## Finding a target band gap among crystals that contain aluminium

Using CP2K with PBE, we calculate the band gap of 10 crystals that contain aluminium one at a time, until one reaches 1.57 eV within 0.07 eV.

The table below lists the mean atomic mass of each candidate, which is already known.

| candidate | mean atomic mass (u) |
|---|---|
| AlAg (P-3m1) | 67.43 |
| Al2NiCu2Ag3 (Amm2) | 70.42 |
| NbAl8CuRh2 (Cmmm) | 48.18 |
| TiAlCoW (Pmmm) | 79.41 |
| Al3InSb2As2 (Fmm2) | 73.64 |
| SrZrAl2O6 (P4/mmm) | 32.88 |
| Sc3AlIn2N6 (C2/m) | 39.63 |
| Al2GaCu2 (P3m1) | 50.16 |
| Al2In3N5 (R3m) | 46.85 |
| Sc2Al4GaInO12 (P-1) | 28.72 |

Earlier results for crystals that contain aluminium show that those with a higher mean atomic mass mostly have a smaller band gap. We use this to guide the choice of candidates.

The calculation for NbAl8CuRh2 comes first and gives 0.00 eV.

The result is below the target. We therefore choose a candidate with a lower mean atomic mass, namely Sc2Al4GaInO12 at 28.72 u, and obtain 2.10 eV.

The last two results give a linear estimate. The target should lie at a mean atomic mass of about 33.63 u. Among those left, SrZrAl2O6 is closest at 32.88 u. It yields 1.73 eV.

A linear estimate gives a mean atomic mass of about 34.68 u. Among the remaining candidates, Sc3AlIn2N6 comes closest at 39.63 u. It gives 1.59 eV.

This is close enough to the target, so we have found the crystal in question.